Which of 9 crystals that contain carbon has a minimum direct gap of 0.434 eV within 0.100 eV? The minimum direct gap is calculated with PBEsol in Quantum ESPRESSO 7.5, one candidate at a time. Values of formation energy for all candidates, taken from earlier calculations, are as follows.

```
candidate            formation energy (eV/atom)
Al2CS (P-4m2)                           −0.5348
SrTe2C2N2 (C2/c)                        −0.0839
Fe3RuC4 (R3)                             0.4976
SiGe2CN4O2 (P1)                         −0.7281
Li2CO3 (C2/m)                           −1.8584
Mg2C (antifluorite)                      0.2423
SrCN2 (R-3m)                            −0.9120
Si5SnC6 (P3m1)                          −0.0037
Si5Ge2C3 (C2)                            0.1149
```

For crystals that contain carbon, earlier results indicate that the minimum direct gap is mostly smaller where the formation energy is higher. This guides the choice.

First, SiGe2CN4O2 is calculated, giving 3.886 eV. Since the result is too high, we turn to a higher formation energy and take Fe3RuC4 (0.4976 eV/atom). It gives 0.446 eV. This result is within tolerance of the target, so this is the crystal sought.